A screen of crystals that contain scandium by band gap

The question addressed here is which of 11 crystals that contain scandium reaches a band gap of 2.3 eV, allowing a deviation of 0.1 eV. Candidates were calculated singly with PBE+U in VASP. The crystal structures used here had previously been relaxed with PBEsol. The table below lists the mean atomic mass of each candidate, which is already known.

```
candidate	mean atomic mass (u)
CaMgSc4Se8 (F-43m)	62.57
ScTlSe2 (R-3m)	101.82
ScZnInO4 (R3m)	41.31
ScIn3O6 (R3)	48.54
KScHf2O6 (I-42m)	53.70
Sc2Si2O7 (C2/m)	23.46
KScTi2O6 (I-42m)	27.58
MgSc4ZnSe8 (F-43m)	64.38
La2ScAlO6 (P4/mmm)	44.58
ScNbCd2O6 (P4/mmm)	45.87
MgSc4CdSe8 (F-43m)	67.74
```

Among crystals that contain scandium, a higher mean atomic mass has in earlier results mostly gone together with a smaller band gap, and the search makes use of this. For KScTi2O6, the first candidate, the calculated band gap is 2.5 eV. To lower the result, a candidate with a higher mean atomic mass is needed. ScZnInO4, at 41.31 u, gives 2.2 eV. The result falls within the tolerance, so this crystal is the one that was looked for, and the search ends after two runs.